Screening crystals that contain copper for a given formation energy

Using VASP 6.6.1 with r2SCAN, the formation energy is calculated for candidates from 10 crystals that contain copper, one at a time, until one reaches -0.56 eV/atom within 0.03 eV/atom. The mean nearest-neighbour distance of each candidate is known from earlier calculations and is listed below.

\begin{tabular}{lrr}
\hline
candidate & structure & mean nearest-neighbour distance (Å) \\
\hline
In3Cu3Sn2 & P4mm & 2.8701 \\
LaGa3Cu & I4mm & 2.5850 \\
Al3Cu5 & Cmmm & 2.5033 \\
Ti2Ta2Cu5Ag & P4mm & 2.6310 \\
In3CuSb2S2 & P-4m2 & 2.5874 \\
CuBS2 & I-42d & 2.0263 \\
InCuSeS & Cc & 2.3805 \\
AlCuTeS & P-4 & 2.4056 \\
InCuAu2Sb & P3m1 & 2.7129 \\
Cu2SiS3 & Cc & 2.1744 \\
\hline
\end{tabular}

Previous results show a tendency, within crystals that contain copper, for a larger mean nearest-neighbour distance to go with a higher formation energy. This informs the order in which candidates are examined. InCuAu2Sb is taken first, and its formation energy is -0.03 eV/atom. With the value above the target, a candidate with a smaller mean nearest-neighbour distance is needed, and Cu2SiS3 (2.1744 Å) gives -0.56 eV/atom. This meets the target of -0.56 eV/atom to within tolerance, and the search among the crystals ends.